### Finding the strain along [100] under uniaxial stress that gives LaYAl2O6 (I-42m) a chosen minimum direct gap

The aim is to find the strain along [100] under uniaxial stress at which LaYAl2O6 (I-42m) has a minimum direct gap of 3.59 eV, within 0.02 eV. The runs use PBE in SIESTA 5.4.2. Structure relaxation was done earlier, with PBEsol. The possible settings are -3.6, -2.4, -1.2 and 0 %. Values between them were not calculated.

The first run is made at -2.4 %. The result is 3.50 eV. This falls short of the target. A second run is needed to find the direction. At -1.2 %, the value is 3.60 eV. This is within the tolerance, and the search ended.